## Which of the crystals of space group R-3m has the wanted effective electron mass

Using CP2K with optB88-vdW, we calculate the effective electron mass of 16 crystals of space group R-3m one at a time, until one reaches 0.39 mₑ within 0.03 mₑ.

For reference, we list the band gap of each candidate. These values come from earlier calculations.

| candidate | band gap (eV) |
|---|---|
| LaTlSe2 | 1.51 |
| LaTlTe2 | 0.94 |
| Sr2PCl | 1.47 |
| MgCN2 | 3.74 |
| PbBi2Te4 | 0.54 |
| ZrIN | 0.72 |
| CsBiS2 | 1.20 |
| HfGeN2 | 0.55 |
| CaCN2 | 3.52 |
| CsLaS2 | 2.37 |
| LaTlS2 | 1.90 |
| NaInSe2 | 0.86 |
| Ba2PCl | 1.41 |
| ScInN2 | 1.04 |
| SnPbI4 | 2.03 |
| As2Te2Se | 0.44 |

For crystals of space group R-3m, earlier results suggest a simple trend: the band gap and the effective electron mass tend to rise together, so a larger band gap mostly means a larger effective electron mass. We let this trend guide the search. We begin with MgCN2, which gives 0.92 mₑ. This is too high, so we turn to a crystal with a smaller band gap: SnPbI4, whose band gap is 2.03 eV. It gives 0.36 mₑ. This is close enough to the target, so we have found the crystal in question.